Among 10 crystals of four elements, I look for one with a density of 5.402 g/cm³, within 0.200 g/cm³, calculating one candidate at a time with PBEsol in Quantum ESPRESSO.

Here is the known mean atomic mass of every candidate.

| candidate | structure | mean atomic mass (u) |
|---|---|---|
| NbCrAlC | P-6m2 | 46.0 |
| Al4CoCuO8 | F-43m | 25.6 |
| Ba2ZrHfO6 | P4/mmm | 64.0 |
| TaCrMo2N4 | P-6m2 | 60.1 |
| Hf2TiGeO8 | Cm | 50.5 |
| K2SnPbF6 | P4/mmm | 51.8 |
| Li2AlGaO4 | P-3m1 | 21.8 |
| ZnInPS | R3m | 60.8 |
| NaLiAl2O4 | C2/m | 18.5 |
| Sr2SnPbO6 | P4/mmm | 59.7 |

For crystals of four elements, earlier results show the mean atomic mass and the density mostly rising together. I use this to pick the next candidate.

First comes Hf2TiGeO8. Its density is 6.450 g/cm³.

That is too high, so I take a crystal with a lower mean atomic mass next: NbCrAlC, whose mean atomic mass is 46.0 u. It gives 6.046 g/cm³.

The value is too high. Next is Li2AlGaO4, with a lower mean atomic mass of 21.8 u, and it gives 3.520 g/cm³.

Since the result lies below the target, I pick Al4CoCuO8, whose mean atomic mass is higher at 25.6 u. It gives 4.499 g/cm³.

The search stops here. Going by the results and the rule that guides the search, the crystal we want has a mean atomic mass from 25.6 u to 46.0 u. No remaining candidate falls there, and the nearest value I find is 6.046 g/cm³, for NbCrAlC.